Calculations with AM05+U in VASP are used to find the biaxial strain in the (0001) plane at which the minimum direct gap of Ti2AlCuO6 (R3) matches 2.10 eV, with a tolerance of 0.01 eV. Structural relaxation had been carried out beforehand with r2SCAN, and the resulting structures were used without further change. Runs were possible at -2.25, -1.5, -0.75 and 0 % only, and the discussion below is confined to these settings.

As a starting point, the calculation at 0 % gives 2.18 eV. The value obtained at the extreme setting used first is too high. This leaves only the settings on one side to be examined, beginning with -0.75 %, for which the calculation gives 2.17 eV. Although the change went the right way, it fell short of the target, so the setting is advanced to -1.5 %. The result there is 2.14 eV. From the last two runs, a linear estimate gives about -2.50 %. Of the available settings, -2.25 % lies closest, and it yields 2.10 eV. As this value is within the tolerance of the target, the search is concluded, having required four runs in total.